GeSn2Te3 (P-3m1): adjusting biaxial strain in the (11-20) plane to reach a prescribed density

Calculations with PBEsol, performed in VASP, are used to determine the biaxial strain in the (11-20) plane at which the density of GeSn2Te3 (P-3m1) equals 6.676 g/cm³ to within 0.010 g/cm³. Calculations are available only at the following settings: -2, -1, 0, +1 and +2 %.

The initial setting is 0 %. This gives 6.554 g/cm³. So far the value is too low. It is known that stretching a crystal usually lowers its density. The search therefore moves to -1 %, and the result is 6.635 g/cm³.

Although the change was in the right direction, the target was not reached. Continuing to -2 % yields 6.706 g/cm³. The settings -2 % and -1 % are neighbours, and the target of 6.676 g/cm³ lies between their results, but neither result is within the tolerance. The closer of the two is -2 %, with 6.706 g/cm³. A linear interpolation between them reaches the target at about -1.6 %.